## Finding the strain along [001] under uniaxial stress that gives GeSnO4 (Cmmm) the wanted volume per atom

We want to find the strain along [001] under uniaxial stress at which GeSnO4 (Cmmm) has a volume per atom of 11.25 Å³, give or take 0.01 Å³. To find it, we run PBE in VASP 6.6.1. Runs exist for 0, +1, +2 and +3 %. Those are the only settings we can pick from.

Starting at 0 %, the result is 11.16 Å³.

The current value is too low. It is known that stretching a crystal usually gives it more volume. Following that, the next setting is +1 %, with a result of 11.19 Å³.

A linear estimate from the last two points puts the target near +3.0 %. So we go to +3 %, the closest available setting, and get 11.25 Å³.

Since this is within the tolerance of the target value, there is no need for another run.